For 11 barium-doped crystals, PBE calculations in GPAW determine the change in volume per atom one crystal at a time until one matches −2.1 % within 0.2 %.

Earlier calculations supply these values of the distance to the site's neighbours for the candidates:

```
candidate   crystal structure                                                             defect  mean distance to neighbours (Å)
CsPb2Br5               I4/mcm                                         Ba-doped, cell of 32 atoms                            3.590
NaH                    I4/mmm  Ba-doped, +1% biaxial strain in the (001) plane, cell of 32 atoms                            2.625
Cs                        hcp                                         Ba-doped, cell of 36 atoms                            5.337
CsKGaAgF6               F-43m                                         Ba-doped, cell of 40 atoms                            2.923
LaYO3                   P-3m1                                         Ba-doped, cell of 30 atoms                            2.780
RbCdF3       cubic perovskite                                         Ba-doped, cell of 40 atoms                            2.976
Rb2CaSnCl6                 R3                                         Ba-doped, cell of 30 atoms                            3.188
RbKH2                    R-3m                                         Ba-doped, cell of 28 atoms                            2.764
TiSnPb2O6                P4mm                                         Ba-doped, cell of 40 atoms                            2.799
CsKF2                  P4/mmm                                         Ba-doped, cell of 32 atoms                            2.642
SrGa2                  P6/mmm                                         Ba-doped, cell of 24 atoms                            3.537
```

The search draws on a trend from earlier results: barium-doped crystals with a larger distance to the site's neighbours mostly have a smaller change in volume per atom.

For Ba-doped CsKGaAgF6, the first candidate, the calculation yields 0.4 %. Too high, so we choose Ba-doped CsPb2Br5, whose distance to the site's neighbours is larger at 3.590 Å. Its result is −1.4 %. To bring the value down, the next candidate is Ba-doped Cs, with a larger distance to the site's neighbours of 5.337 Å. It gives −2.0 %. Ba-doped Cs meets the target with −2.0 %, after three runs.